At what biaxial strain in the (0001) plane does the mean nearest-neighbour distance of LiCl (wurtzite) reach 2.3475 Å, to within 0.0010 Å? We answer this with calculations using PBEsol in VASP. Runs are available only at -2.4, -1.6, -0.8 and 0 %, and no intermediate settings may be used.

Starting at 0 %, we find 2.3548 Å. So far the value is too high. Since stretching a crystal usually moves its atoms apart, the next setting should lie on the side that corrects this, and we therefore try -1.6 %, which gives 2.3398 Å. A linear estimate from the last two points puts the target at roughly -0.78 %, so the next run is at -0.8 %, the nearest setting we can use. It yields 2.3475 Å. That is close enough to 2.3475 Å to meet the tolerance, and the search is therefore finished.